**Finding the number of layers that sets the minimum direct gap of CdH2O2 (P-3m1)**

Task: find the number of layers at which CdH2O2 (P-3m1) has a minimum direct gap of 2.5 eV, within 0.1 eV. The runs use PBEsol+D3(BJ) in SIESTA. The choice of setting is limited to 1, 2, 3 and 4 layers.

First run: 3 layers. Result: 1.9 eV. Too low, and one run gives no direction. A second run follows at 1 layer. It gives 2.5 eV. That is close enough. The search took two runs.